# Tuning the Fermi velocity of TiAl2Ni (I4/mmm) through the strain along [001] under uniaxial stress

The aim is to find the strain along [001] under uniaxial stress at which the Fermi velocity of TiAl2Ni (I4/mmm) reaches 2.27 ×10⁵ m/s within 0.01 ×10⁵ m/s. Each run uses PBE in the unnamed code. Only the settings 0, +1.5, +3 and +4.5 % are available for calculation.

At 0 %, the first run yields 2.17 ×10⁵ m/s. At the starting setting, which lies at one end of the range, the value came out too low. All remaining candidates lie on one side of this setting. Of these, +1.5 % was run next. Its result is 2.19 ×10⁵ m/s. The last step went the right way but not far enough. The next run, further on at +3 %, gives 2.27 ×10⁵ m/s. The deviation from 2.27 ×10⁵ m/s is within the tolerance. In total, the search took three runs.